I look for a band gap of 1.753 eV, within 0.200 eV, among 9 crystals of two elements. Each candidate is calculated separately with G0W0@PBEsol in VASP. I relaxed all crystal structures with PBE before these calculations. The mean atomic mass is known in advance for all candidates:

| candidate | mean atomic mass (u) |
|---|---|
| LiCl (CsCl type) | 21 |
| BeS (zinc blende) | 21 |
| CuBr (zinc blende) | 72 |
| ZrO2 (P4_2/nmc) | 41 |
| CdTe (zinc blende) | 120 |
| BAs (wurtzite) | 43 |
| MgTe (wurtzite) | 76 |
| Li2O (antifluorite) | 10 |
| NaCl (CsCl type) | 29 |

Previous results for crystals of two elements link mean atomic mass and band gap. Those with a higher mean atomic mass mostly have a smaller band gap, and I choose on that basis.

1. The first calculation, for BeS, gives 4.386 eV.
2. Too high. Moving to a higher mean atomic mass, the next choice is CuBr (72 u), which yields 1.187 eV.
3. Below target. The next choice is BAs, with a lower mean atomic mass of 43 u, giving 1.720 eV.

This crystal meets the target. Done after three runs.